Finding the biaxial strain in the (0001) plane at which CoCuAg2 (P-6m2) reaches a set volume per atom

At which biaxial strain in the (0001) plane does the volume per atom of CoCuAg2 (P-6m2) reach 14.64 Å³, within 0.01 Å³? I answer this with PET-OMat-S calculations in UPET 0.3.1. Only the following settings can be used for a run: -0.5, 0, +0.5 and +1 %.

At 0 %, the first calculation yields 14.72 Å³.

The value so far is too high. Since stretching a crystal usually gives it more volume, I moved to −0.5 %, which gave 14.64 Å³. The search is complete after two runs, as the result falls within the tolerance.